Which of the crystals of space group I4/mmm that contain copper has the wanted elastic constant C12

The task is to find, among 15 crystals of space group I4/mmm that contain copper, one whose elastic constant C12 is 76.1 GPa, within 5.0 GPa. I calculate candidates one by one with PBEsol in the unnamed code.

The table below lists the formation energy of each candidate from earlier calculations.

| candidate | formation energy (eV/atom) |
|---|---|
| SrCu2S2 | −0.9650 |
| InCuAg2 | 0.0083 |
| Cu2AgPt | −0.0404 |
| Nb2CuRu | −0.0523 |
| CuPt8 | −0.0450 |
| V7Cu | 0.0394 |
| Li4CuF5 | −2.4634 |
| Ti2AlCu | −0.2571 |
| GaCu2 | −0.0899 |
| NiCu2Ru | 0.2861 |
| Cu2Ir | 0.1525 |
| Ti3Cu2 | −0.0885 |
| V3Cu2 | 0.0141 |
| HfCu2Si2 | −0.4432 |
| AlCu5Au2 | −0.1129 |

Among crystals of space group I4/mmm that contain copper, a higher formation energy mostly goes with a higher elastic constant C12, according to earlier results. That guides which candidate I try.

First comes V3Cu2. Its elastic constant C12 is 169.7 GPa. Since the result lies above the target, I pick SrCu2S2, whose formation energy is lower at −0.9650 eV/atom. It gives 32.6 GPa. Going by a straight line through the last two results, the target lies near a formation energy of −0.6543 eV/atom. The closest remaining candidate is HfCu2Si2, at −0.4432 eV/atom, which gives 121.2 GPa. After three runs, the search ends without a match. The results so far and the rule behind the search point to a crystal with a formation energy between −0.9650 eV/atom and −0.4432 eV/atom, but none of the untried candidates lies in that range. The closest value comes from SrCu2S2, at 32.6 GPa.